# Search for the pressure that gives Si6GeSn (P-42m) the wanted density

Here the question is at what pressure the density of Si6GeSn (P-42m) comes to 3.69 g/cm³ within 0.01 g/cm³, and it is answered by LDA calculations run in GPAW. At 0, 1.5, 3 and 6 GPa, and at no other setting, runs could be performed.

At 0 GPa, the initial value is 3.47 g/cm³.

Because pressure raises the density, a result that is too low points to 3 GPa as the next setting. That run gives 3.59 g/cm³.

Next, 6 GPa is chosen as the available setting nearest to 5.5 GPa, where a straight line through the last two results meets the target. It gives 3.69 g/cm³.

With this value inside the tolerance, the search is complete.